**Identifying a crystal with a given formation energy among crystals that contain carbon**

We search 8 crystals that contain carbon for one with a formation energy of -1.25 eV/atom within 0.08 eV/atom, calculating formation energy with LDA in VASP for one candidate at a time. From earlier calculations, the candidates have the following volumes per atom:

| candidate | structure | volume per atom (Å³) |
|---|---|---|
| HfMoCO | P3m1 | 10.94 |
| Ga2CS | P3m1 | 15.42 |
| AlAgC2O6 | R-3 | 9.68 |
| Si14SnC | P-42m | 18.96 |
| Hf3V2CN4 | R-3m | 10.11 |
| Ta2GeC | P3m1 | 16.33 |
| TiGe3C4 | P3m1 | 11.93 |
| NbC | rock salt | 10.86 |

Earlier results for crystals that contain carbon show that a larger volume per atom mostly accompanies a higher formation energy. This trend guides the choice of candidates. The first calculation, for TiGe3C4, yields 0.30 eV/atom. The next candidate, AlAgC2O6, has a smaller volume per atom of 9.68 Å³, chosen because the last result was too high. Its result is -1.90 eV/atom. From a linear fit to the last two results, the target corresponds to a volume per atom near 10.34 Å³. Hf3V2CN4, at 10.11 Å³, is calculated next: -1.66 eV/atom. The result is too low. Next is a crystal with a larger volume per atom: HfMoCO, with 10.94 Å³. It gives -1.21 eV/atom. The crystal therefore matches the target of -1.25 eV/atom within tolerance, after four runs.